We wish to determine the strain along [110] under uniaxial stress for which SiO2 (rutile) has a minimum direct gap of 4.903 eV, allowing a tolerance of 0.020 eV. Each trial is a calculation with PBE, carried out in VASP. Calculations are available only at the following settings: -1.2, 0, +1.2 and +2.4 %.

At −1.2 %, the initial run gives 5.112 eV.

The first run was made at the extreme setting, and the value obtained is too high. Only settings on one side remain, so +1.2 % is taken next. It gives 4.911 eV. The result is within the tolerance, so the target of 4.903 eV is met and no further runs are needed.